## Which biaxial strain in the (0001) plane gives ScAl2GaO6 (R3) the wanted volume per atom

The task was to set the biaxial strain in the (0001) plane so that ScAl2GaO6 (R3) had a volume per atom of 10.341 Å³, within 0.030 Å³. Calculations with CHGNet 0.3.0 in the chgnet package answered it. Runs were possible only at 0, +1.5, +3 and +4.5 %.

The search began at 0 %, which gave 9.819 Å³. The current value was too low. The next step followed from the fact that stretching a crystal usually gives it more volume. We chose +3 %. It gave 10.162 Å³.

The linear estimate from the last two runs was about +4.6 %. The nearest setting we could use was +4.5 %. There the value was 10.334 Å³. This lay within the tolerance of the target, so we stopped.

All runs described above are collected here, in the order in which they were done.

```
strain (%)  volume per atom (Å³)
0                          9.819
3                         10.162
4.5                       10.334
```